The question is at which pressure the band gap of N2O (Pnma) reaches 10.675 eV, within 0.050 eV. Calculations with evGW0@PBEsol in VASP answer it. These calculations start from structures relaxed with HSE06+D3. The permitted settings are 0, 1, 2 and 4 GPa. Runs at other settings are not possible.

The search starts at 0 GPa. The value there is 11.302 eV. The opening run used the extreme setting at one end. Its value lay above the target. The remaining candidates all lie on one side of it. Of these, 2 GPa comes next. It yields 10.651 eV. The result at 2 GPa is 10.651 eV. This satisfies the target of 10.675 eV. The search took two runs.